The formation energy of AlGa3O6 (R3) should reach -2.07 eV/atom, within 0.01 eV/atom. The share of Ga replaced by In needed for this is found from PBE calculations in Quantum ESPRESSO. Calculations are available only at the following settings: 0, 33.3, 66.7 and 100 %.

The run at 100 % comes first and gives -1.83 eV/atom. A value that is too high at an extreme setting leaves one direction open. The search moves to 33.3 %, which gives -1.98 eV/atom. Still short of the target, the next run goes further, to 0 %, and yields -2.08 eV/atom. With this value inside the tolerance, the search is complete after three runs.